## Finding the biaxial strain in the (0001) plane that gives MoSe2 (P6_3/mmc) a chosen strain normal to the plane

The strain normal to the plane of MoSe2 (P6_3/mmc) is to reach -1.17 % within 0.10 %. The biaxial strain in the (0001) plane needed is found by calculations with PBE+D3(BJ) in VASP 6.6.1. Runs are possible only at -3, -1.5, +1.5 and +3 %.

Starting at +1.5 %, the result is -0.60 %. The value so far is too high. Since a crystal that is stretched in a plane usually gets thinner across it, the next setting is +3 %, which gives -1.17 %. The search is complete after two runs, as this result lies within tolerance.